The task here is to pick out, from 10 crystals of space group P3m1 that contain silicon, one with a density of states near the Fermi level of 0.32 states/eV per atom to within 0.02 states/eV per atom. The density of states near the Fermi level is calculated one crystal after another, using PBEsol in CP2K 2026.2. The geometries used here were relaxed with r2SCAN first. Known mean atomic mass for all candidates:

```
candidate    mean atomic mass (u)
TaSi3C4                     39.16
CoNi2Ir3Si3                 93.03
TiMo2SiC4                   39.49
TaSi2C3                     45.53
TaMo2SiC4                   56.12
HfMo2SiC4                   55.81
VMo2SiC4                    39.87
MoSi3C4                     28.53
Ni2Ir3RuSi3                 97.71
Ti2CoNi2Si4                 42.71
```

Past results on crystals of space group P3m1 that contain silicon point one way. A higher mean atomic mass usually comes with a higher density of states near the Fermi level, and that helps decide what to try.

I started with MoSi3C4, which gives a density of states near the Fermi level of 0.17 states/eV per atom.

That's too low, so next is a crystal with a higher mean atomic mass: Ti2CoNi2Si4, at 42.71 u. It gives 0.32 states/eV per atom.

This crystal fits the target of 0.32 states/eV per atom. The search ends here.